# Which strain along [010] under uniaxial stress gives Sn2OF5 (C2/m) the wanted uniaxial stress

At which strain along [010] under uniaxial stress does Sn2OF5 (C2/m) have a uniaxial stress of -3.11 GPa, within 0.30 GPa? The calculations below, done with PET-OMat-S in UPET, answer this. The available settings for runs are -2.4, -1.2, +1.2 and +2.4 %, and no others.

At +2.4 %, the first run gives 3.06 GPa. The value so far is too high. Since more stretching needs more tensile stress, the next run was +1.2 %, which gave 1.58 GPa. Drawing a straight line through the last two results puts the target near -2.6 %. I ran the nearest setting, -2.4 %, and got -3.27 GPa. This lies within the tolerance of the target, which ends the search.